For ZnS (zinc blende) I looked for the pressure that gives a Grüneisen parameter of 0.32, accepting a deviation of up to 0.03. The calculations were done with PBEsol in Quantum ESPRESSO 7.5. My runs are limited to 0, 2.5, 5, 7.5 and 10 GPa.

The first run, at 0 GPa, gives 0.78. The first run was at the end of the setting range, and its value was too high. With only one direction left, I moved to 2.5 GPa, which gave 0.66. From the last two runs, a linear estimate points to about 9.6 GPa, so I chose 10 GPa as the nearest available setting. It gives 0.27. Since the target falls between the values at 2.5 GPa and 10 GPa, I chose 7.5 GPa, which lies between them, and got 0.42. I found no setting that works. 7.5 GPa and 10 GPa are adjacent settings whose results bracket 0.32, yet both miss it by more than the tolerance. The nearer one is 10 GPa, at 0.27. Linear interpolation puts the target at roughly 9.2 GPa.